# Finding the biaxial strain in the (001) plane that gives OsO2 (rutile) a target density

The aim of this search is to find the biaxial strain in the (001) plane at which the density of OsO2 (rutile) reaches 11.273 g/cm³, within 0.020 g/cm³. Each run is a PBEsol calculation in VASP. Only the settings 0, +1, +2 and +3 % can be computed.

A first run is made at 0 %. It gives 11.564 g/cm³. Because stretching a crystal usually lowers its density, and the value so far is too high, the workflow moves to +1 %. This run gives 11.416 g/cm³. The last two results define a straight line that reaches the target at about +2.0 %. Since the closest setting available is +2 %, the next run uses it and gives 11.278 g/cm³. This result is within the tolerance, so the search ends here.